At which pressure does AlCuO2 (R-3m) attain an elastic constant C13 of 105 GPa (tolerance 1 GPa)? This is addressed with PET-OMAD-S calculations performed in UPET. Calculations are available only at the following settings: 0, 2, 4, 6 and 8 GPa.

An initial run at 0 GPa gives 93 GPa.

With the first result, obtained at the end of the range, lying below the target, the remaining candidates all lie on one side. 2 GPa follows and yields 99 GPa.

The linear estimate is 4.0 GPa. The nearest setting, 4 GPa, is calculated next and gives 104 GPa.

This meets the target of 105 GPa within tolerance, and the search stops.